The task: find, among 11 crystals of three elements, a crystal whose mean nearest-neighbour distance equals 2.646 Å to within 0.040 Å. MACE-MPA-0 calculations in MACE handle one candidate at a time. For each candidate, the mean atomic mass is already known:

| candidate | structure | mean atomic mass (u) |
|---|---|---|
| CsAgCl2 | P4/nmm | 77.9 |
| Cu3Ag3Sn2 | R-3m | 94.0 |
| Na7InO4 | Cmmm | 28.3 |
| HfRhGe | P-62m | 118.0 |
| Zr3Ta4C7 | R3m | 77.3 |
| PtSiGe | P4/mmm | 98.6 |
| AlInP2 | P-4m2 | 50.9 |
| CsNaSe | half-Heusler | 78.3 |
| Ge2SiN4 | Cc | 32.8 |
| In7Sb3P4 | R3m | 92.4 |
| ScAlO3 | R3 | 24.0 |

Earlier results for crystals of three elements show that those with a higher mean atomic mass mostly have a larger mean nearest-neighbour distance. We use this to guide the choice.

First we compute Cu3Ag3Sn2 and find a mean nearest-neighbour distance of 2.694 Å. The value lies above the target, so the next candidate has a lower mean atomic mass: In7Sb3P4 at 92.4 u, giving 2.647 Å. The result satisfies the target 2.646 Å, so the search ends here. It takes two runs.